Which biaxial strain in the (100) plane brings the minimum direct gap of Na2PtH4 (I4/mmm) to 2.237 eV? We accept anything within 0.007 eV. To find out, we run PBE in SIESTA. All structures had already been relaxed with PBEsol. The values here were calculated on those structures. The catch is that runs exist for -3, -1.5, 0, +1.5 and +3 % and for nothing in between.

We start at 0 %. The result is 2.159 eV. This falls short. One run cannot show the direction, so we check -1.5 %. It gives 2.195 eV. From a straight line through the last two runs, the target sits at roughly -3.3 %. Running at -3 %, the closest option, gives 2.234 eV. This is close enough to 2.237 eV. We are done, after three runs.